To find a crystal with a change in volume per atom of 2.08 %, within 0.09 %, among 11 antimony-doped crystals, we calculate the change in volume per atom of the candidates one by one, with PBEsol in VASP 6.6.1.

From earlier calculations we already know the distance to the site's neighbours of every candidate. They are collected here.

| candidate | crystal structure | defect | mean distance to neighbours (Å) |
|---|---|---|---|
| Cd4TeSeS2 | Pmm2 | Sb-doped, cell of 32 atoms | 2.739 |
| MnGeO3 | R-3 | Sb-doped, cell of 40 atoms | 2.127 |
| VO2 | P4_2/mnm | Sb-doped, cell of 24 atoms | 1.992 |
| MgSe | rock salt | Sb-doped, cell of 32 atoms | 2.826 |
| Pb4Se3S | R-3m | Sb-doped, cell of 32 atoms | 3.066 |
| CsCdBr3 | P6_3/mmc | Sb-doped, cell of 30 atoms | 2.908 |
| MnSe | rock salt | Sb-doped, cell of 28 atoms | 2.805 |
| Si4GeC3 | P-43m | Sb-doped, cell of 32 atoms | 2.244 |
| Ge3N4 | P6_3/m | Sb-doped, cell of 28 atoms | 2.050 |
| Ga5BAs6 | Pmm2 | Sb-doped, cell of 24 atoms | 2.575 |
| MnO2 | P4_2/mnm | Sb-doped, cell of 24 atoms | 1.970 |

Earlier results for antimony-doped crystals show that those with a larger distance to the site's neighbours mostly have a smaller change in volume per atom, and this guides the choice. Our first choice is Sb-doped MnO2. The result is 4.24 %. That is too high, so we turn to a crystal with a larger distance to the site's neighbours: Sb-doped MnSe, whose distance to the site's neighbours is 2.805 Å. It gives 2.10 %. With this crystal the target of 2.08 % is met, and the search ends after two runs.